The goal: among 11 crystals of space group R3m, find a band gap of 2.60 eV. Within 0.09 eV is fine. The band gap comes from LDA, run in CP2K, candidate by candidate.

We don't have to calculate the mean atomic mass. It's already known for every candidate:

```
candidate	mean atomic mass (u)
Cd5Se4S	91.0
Mg4PbTe4Se	89.4
SiGe3	61.5
ZnSiGe2Te2	82.3
Al5Sb4As	69.7
ZnHgSe2	106.0
In2GeTe4	116.1
AlGaPN	35.4
ScAlO3	24.0
ZrGe2SnO6	45.1
MgZnO2	30.4
```

Earlier results for crystals of space group R3m show a pattern. Those with a higher mean atomic mass mostly have a smaller band gap. We use that to pick the next candidate.

For ZnSiGe2Te2, the band gap is 0.00 eV. That's our starting point. The value is too low, so we move to a lower mean atomic mass. We take ScAlO3 (24.0 u) and get 2.62 eV. That matches 2.60 eV. This is the one. It took two runs.